Picking a crystal by its density among crystals of space group Pm that contain nitrogen

So we have 11 crystals of space group Pm that contain nitrogen to pick from. Target density: 10.7 g/cm³, tolerance 0.2 g/cm³. Calculations are PBE in VASP, one crystal at a time. What we know going in is the mean atomic mass of every candidate:

| candidate | mean atomic mass (u) |
|---|---|
| GaIn3As2N2 | 74.01 |
| Ta3Nb3C2N4 | 75.13 |
| CrMo3CN3 | 49.23 |
| AlGa5Sb3N3 | 65.24 |
| MgScGaSnN4 | 39.22 |
| AlGaIn2As3N | 70.64 |
| Ga2In2SbN3 | 66.61 |
| ZrSiGe3SnN8 | 40.57 |
| Al2Ga6P7N | 43.95 |
| Ta3Nb2VN6 | 71.97 |
| Y3AlGa3InN8 | 45.61 |

Earlier results on crystals of space group Pm that contain nitrogen tell us something. Mean atomic masses and densities mostly rise together there. A higher mean atomic mass points to a higher density. That guides the search.

1. Let's begin with ZrSiGe3SnN8. We get 4.9 g/cm³.
2. Too low. So next we want a higher mean atomic mass. That's GaIn3As2N2, at 74.01 u. It gives 6.0 g/cm³.
3. Below target. Next is Ta3Nb3C2N4, whose mean atomic mass is higher, at 75.13 u. We get 10.6 g/cm³.

So this is the crystal we were looking for.